## Locating a target density for ScTaO4 (Cmc2_1) by scanning the strain along [010] under uniaxial stress

For ScTaO4 (Cmc2_1), the strain along [010] under uniaxial stress giving a density of 6.294 g/cm³ within 0.008 g/cm³ is sought through r2SCAN calculations in VASP 6.6.1. Within this study, simulations are restricted to -1.5, 0, +1.5 and +3 %.

A first calculation at +3 % returns 6.245 g/cm³. The value so far is too low. Since stretching a crystal usually lowers its density, the next run uses +1.5 % and gives 6.275 g/cm³. Linear estimation from the last two points suggests about +0.6 %, so 0 % is run next, yielding 6.317 g/cm³. For the target of 6.294 g/cm³, the two neighbouring settings 0 % and +1.5 % give results on either side, both outside the tolerance. Closest among them is +1.5 %, with 6.275 g/cm³. Drawing a straight line between the two results gives about +0.8 %.

For reference, each run is given below in chronological order.

```
strain (%),density (g/cm³)
3,6.245
1.5,6.275
0,6.317
```